# Searching crystals with the cubic perovskite structure for a chosen band gap

Among 9 crystals with the cubic perovskite structure, one with a band gap of 1.7 eV within 0.1 eV is the goal. We compute the band gap candidate by candidate with rSCAN in Quantum ESPRESSO. Before these calculations, the crystal structures had been relaxed with r2SCAN. The following table gives the known mean atomic mass of all candidates.

| candidate | mean atomic mass (u) |
|---|---|
| BaZrO3 | 55 |
| KZnF3 | 32 |
| CaTiO3 | 27 |
| CsNbS3 | 64 |
| BaTiO3 | 47 |
| CaHfO3 | 53 |
| YAlO3 | 33 |
| SrTiO3 | 37 |
| CsCdCl3 | 70 |

Earlier results indicate that, within crystals with the cubic perovskite structure, the band gap is mostly smaller where the mean atomic mass is higher. This trend guides the selection.

A calculation for CaHfO3, the first candidate, yields 4.0 eV.

Too high, so we pick a crystal with a higher mean atomic mass. The choice is CsNbS3, at 64 u, which gives 0.0 eV.

The last two results, joined by a straight line, reach the target at a mean atomic mass of about 59 u. Next comes BaZrO3, the closest left at 55 u, which gives 3.8 eV.

No untried candidate has a mean atomic mass between 55 u and 64 u, the range in which the results so far and the guiding rule place the wanted crystal. The search therefore ends here, after three runs. It comes closest to the target of 1.7 eV with CsNbS3, at 0.0 eV.